We want the volume per atom of ZrTaSiC (R3m) to come to 15.117 Å³, within 0.060 Å³, by changing the pressure. Calculations with PBE in VASP show when it does. Keep in mind that runs can be done at 0, 4, 8 and 16 GPa and nowhere in between.

At 16 GPa, the first result is 13.979 Å³.

So far the result is too low. We know that pressure lowers the volume per atom, so we move to 8 GPa and get 14.491 Å³.

Draw a straight line through the last two results: it hits the target near −1.8 GPa. The nearest setting we can use is 0 GPa, and it gives 15.117 Å³.

This meets the target within the tolerance, and the search ends.

Here are all the runs from this text, in the order they were carried out.

| pressure (GPa) | volume per atom (Å³) |
|---|---|
| 16 | 13.979 |
| 8 | 14.491 |
| 0 | 15.117 |